The lattice parameter c of PtSiSnC (R3m) depends on the pressure. Runs with r2SCAN+rVV10 in VASP are used to find where it comes to 21.686 Å, within 0.020 Å. Runs can only be done at 0, 4, 8 and 16 GPa. Nothing in between is available.

Starting at 0 GPa, the calculation returns 21.787 Å. The value so far is too high. Since pressure usually shortens the lattice parameters, the next run moves to 8 GPa, which gives 21.573 Å. The linear estimate from the last two runs puts the target near 3.8 GPa. We run at 4 GPa, the closest setting, and obtain 21.674 Å. That is close enough to the target of 21.686 Å, so the search stops here after three runs.

The table lists all runs described above, in the order in which they were made.

| pressure (GPa) | c (Å) |
|---|---|
| 0 | 21.787 |
| 8 | 21.573 |
| 4 | 21.674 |